At which biaxial strain in the (100) plane does the density of VMnB4 (Pmmm) reach 5.11 g/cm³, within 0.02 g/cm³? Calculations with PBE in GPAW 26.7.0 answer this. Calculations are available only at the following settings: -2.4, -1.2, 0, +1.2 and +2.4 %.

A first run at 0 % yields 5.33 g/cm³.

The value so far is too high. Since stretching a crystal usually lowers its density, the next setting should lie on the side this indicates, so we try +1.2 %. It gives 5.22 g/cm³.

If we draw a straight line through the last two results, it meets the target near +2.4 %. We run at +2.4 %, the closest setting available, and obtain 5.12 g/cm³.

That is close enough to 5.11 g/cm³, and the search stops after three runs.

All the runs discussed so far appear in the table below, listed in the order they were done.

| strain (%) | density (g/cm³) |
|---|---|
| 0 | 5.33 |
| 1.2 | 5.22 |
| 2.4 | 5.12 |